Among 14 crystals that contain chlorine, I looked for one with a density of 3.05 g/cm³, within 0.06 g/cm³, calculating the density with rVV10 in the unnamed code for one candidate at a time.

The known values of mean atomic mass for the candidates are these:

| candidate | structure | mean atomic mass (u) |
|---|---|---|
| MgCl2 | R-3m | 31.74 |
| Mg2FeBr5Cl | P3m1 | 59.94 |
| MnPbCl6 | Pmma | 59.35 |
| MnCl3 | R3 | 40.32 |
| Cu2SnCl6 | R-3 | 50.94 |
| RbKAl2Cl8 | Cmmm | 38.51 |
| PbHCl2 | P2_1/c | 69.78 |
| CrAlCl2O2 | Pmm2 | 30.31 |
| NiCl2 | P4/mmm | 43.20 |
| SnCl2 | CdI2 type | 63.20 |
| HgH4C3NCl2 | P-1 | 29.60 |
| FeClO | P2/c | 35.76 |
| TeH5C9ClO | P-1 | 17.19 |
| Sr2CuI2Cl4 | I4/mmm | 70.49 |

The search was guided by a trend seen in earlier results for crystals that contain chlorine, namely that a higher mean atomic mass mostly comes with a higher density.

For RbKAl2Cl8, the first candidate, the result was 2.43 g/cm³. This value is too low. A higher mean atomic mass was called for, so I chose MnPbCl6, at 59.35 u, which gave 3.69 g/cm³. A straight line through the last two results puts the target at a mean atomic mass of about 48.76 u. Of the candidates left, Cu2SnCl6 comes nearest, at 50.94 u, and it gave 3.62 g/cm³. Since this exceeds the target, I turned to a crystal with a lower mean atomic mass, namely MnCl3 (40.32 u), and obtained 2.95 g/cm³. Joining the last two results by a straight line suggests a mean atomic mass of about 41.91 u. I took NiCl2 (43.20 u), the nearest of those left, and obtained 3.03 g/cm³. The search can stop here, as this crystal matches the target value, 3.05 g/cm³.